SiGe2Sn (P3m1): finding the pressure that gives the wanted mean nearest-neighbour distance

At what pressure does the mean nearest-neighbour distance of SiGe2Sn (P3m1) reach 2.4726 Å, within 0.0030 Å? We answer this with GFN1-xTB calculations in tblite. Only a fixed set of settings can be run: 0, 1.5, 3 and 6 GPa.

First run: at 0 GPa, we get 2.4873 Å. With the value too high, we look to what we know: pressure usually brings the atoms closer together. This points to 1.5 GPa, which gives 2.4720 Å. The search ends here, after two runs, since this result meets the target within the tolerance. Between the runs, interpolation gives about 1.44 GPa for exactly 2.4726 Å.